Aim: the pressure that brings the mean nearest-neighbour distance of SrZr2PbO6 (Pmm2) to 2.153 Å, within 0.001 Å. Method: MACE-MPA-0 in MACE 0.3.16. My calculations are restricted to the settings 0, 2.5, 5 and 7.5 GPa, so I cannot evaluate any value in between.

Run 1 is at 0 GPa. It gives 2.171 Å. The result so far is too high. Since pressure usually brings the atoms closer together, I move to 5 GPa, which gives 2.159 Å. The linear estimate from the last two runs is about 7.5 GPa. The closest setting is 7.5 GPa. It gives 2.153 Å. With this the target is met, and I close the search after three runs.